To find a crystal among 15 crystals that contain magnesium with a density of 6.0 g/cm³ to within 0.2 g/cm³, sequential MACE-MPA-0 calculations were carried out in MACE 0.3.16.

For all candidates, the mean atomic mass was available beforehand and is listed below.

```
candidate      structure  mean atomic mass (u)
MgSc           CsCl type                  34.6
MgCd5O6               Cm                  56.9
MgSO4                I-4                  20.1
Mg2AsBr             R-3m                  50.9
Mg3SeS2             Immm                  36.0
Mg7V               Fm-3m                  27.6
MgO          zinc blende                  20.2
Mg3Zn2O5          I4/mmm                  28.4
MgZn7O8               Pm                  38.1
MgZnGeO4      I2_12_12_1                  32.3
MgZr2ZnO6             Cm                  36.8
SrMgCuP2            P3m1                  47.5
MgZn2Cd2Se5         C2/m                  77.5
MgBeGe2P4            I-4                  37.8
MgPb2TeO6          Fm-3m                  66.2
```

Previous results on crystals that contain magnesium showed the mean atomic mass and the density mostly rising together, those with a higher mean atomic mass having a higher density. This guided the search.

For Mg3Zn2O5, calculated first, the density came out as 4.8 g/cm³. As the result was too low, MgZn7O8 followed, with a higher mean atomic mass of 38.1 u. It gave 5.1 g/cm³. From a straight line through the two latest results, the target was expected near a mean atomic mass of 67.2 u. We therefore calculated MgPb2TeO6, with 66.2 u, and obtained 8.3 g/cm³. The last two results, joined by a straight line, pointed to a mean atomic mass of about 46.0 u. Among those left, SrMgCuP2 was closest at 47.5 u, and it gave 3.7 g/cm³. Drawing a straight line through the last two results gave an estimated mean atomic mass of about 56.9 u. The closest remaining candidate was MgCd5O6, with 56.9 u, which gave 5.8 g/cm³. This crystal was therefore identified as the one sought, and the search ended after five runs.